### Which of the crystals of space group R-3m has the wanted maximum zone-centre phonon frequency without LO shift

Among 12 crystals of space group R-3m, I looked for one with a maximum zone-centre phonon frequency without LO shift of 679.18 cm⁻¹ to within 20.00 cm⁻¹, running PBEsol in VASP on one candidate after the other. For each candidate, the mean nearest-neighbour distance from earlier calculations is as follows.

| candidate | mean nearest-neighbour distance (Å) |
|---|---|
| MgAl | 2.9890 |
| Al4InN5 | 2.0669 |
| Hf2AlN | 2.3996 |
| Ca2AsCl | 2.9057 |
| Hf2AlC | 2.4312 |
| NaSbS2 | 2.7856 |
| GaP | 2.2859 |
| LiInS2 | 2.6284 |
| Ta2C | 2.1662 |
| Sr2CuBrO2 | 2.2385 |
| Ba2CuIO2 | 2.3482 |
| Ba2CuBrO2 | 2.3238 |

Among crystals of space group R-3m, a larger mean nearest-neighbour distance has mostly gone with a lower maximum zone-centre phonon frequency without LO shift in earlier results, so the next candidate is chosen accordingly.

For MgAl, the first candidate, the result is 305.94 cm⁻¹. Too low. The next candidate is Hf2AlN, whose mean nearest-neighbour distance is smaller at 2.3996 Å, and it gives 554.99 cm⁻¹. A linear estimate from the last two points places the target near a mean nearest-neighbour distance of 2.1057 Å. The nearest candidate left is Al4InN5 (2.0669 Å), which gives 786.10 cm⁻¹. Linearly, the last two results point to a mean nearest-neighbour distance near 2.2208 Å. The next candidate is Sr2CuBrO2, whose mean nearest-neighbour distance of 2.2385 Å is nearest, and it gives 644.73 cm⁻¹. The straight line through the two most recent results crosses the target at a mean nearest-neighbour distance of about 2.1967 Å. Ta2C, at 2.1662 Å, is the closest candidate left and gives 687.48 cm⁻¹. That matches the target within the tolerance, so the search stops with this crystal.